At what strain along [100] under uniaxial stress does the band gap of Na2HgO2 (I4/mmm) reach 3.313 eV, within 0.006 eV? This is determined by calculations with B3LYP in VASP 6.6.1. The structures used were those relaxed previously with PBEsol, a separate method. Runs may be made at -1.5, -1, -0.5 and 0 %. No other settings are possible.

At 0 %, the first calculation yields 3.382 eV. The first value, obtained at the extreme setting, exceeds the target. Only one side is left open, and the next run, with -1 %, gives 3.324 eV. The direction was correct but the distance insufficient, so -1.5 % is tried next. It yields 3.295 eV. No setting meets the tolerance. The target of 3.313 eV lies between the results for -1.5 % and -1 %, which are neighbouring settings, but neither result is close enough. The closer of the two is -1 %, with 3.324 eV. A straight line between the two results reaches the target at about -1.19 %.